Effect of pressure on the lattice parameter a of CuS (P4_2/mmc)

The aim is the pressure giving CuS (P4_2/mmc) a lattice parameter a of 3.114 Å, within 0.020 Å, found by PET-MAD-S 1.6 calculations in UPET. Values exist only at 0, 5, 10 and 20 GPa, with no intermediate settings.

A first calculation at 0 GPa yields 3.425 Å. The value so far is too high. Since pressure usually shortens the lattice parameters, the next run uses 10 GPa, which gives 3.253 Å. A straight line through the last two runs reaches the target at about 18.1 GPa, and the nearest available setting, 20 GPa, gives 3.120 Å. The result matches the target of 3.114 Å within the tolerance, so the search ends after three runs.

All runs are summarized below in the order in which they were carried out.

```
pressure (GPa)  a (Å)
0               3.425
10              3.253
20              3.120
```